**GaB7N8 (Imm2): the pressure required for a specified density**

To locate the pressure giving a density of 2.773 g/cm³ (within 0.006 g/cm³) for GaB7N8 (Imm2), a series of r2SCAN+D4 calculations was run in VASP. The grid of settings comprised 0, 0.5, 1 and 1.5 GPa only.

The search began at 0 GPa, where the value was 2.734 g/cm³. Because pressure raises the density, and the result up to that point was too low, 1 GPa was chosen next. It gave 2.813 g/cm³. According to a linear estimate based on the last two runs, the target lay at about 0.49 GPa. The next run was therefore made at 0.5 GPa, giving 2.776 g/cm³. This lay close enough to the target of 2.773 g/cm³, and the search stopped after three runs.

Each calculation reported in this section appears in the table below, in the order in which it was run.

| pressure (GPa) | density (g/cm³) |
|---|---|
| 0 | 2.734 |
| 1 | 2.813 |
| 0.5 | 2.776 |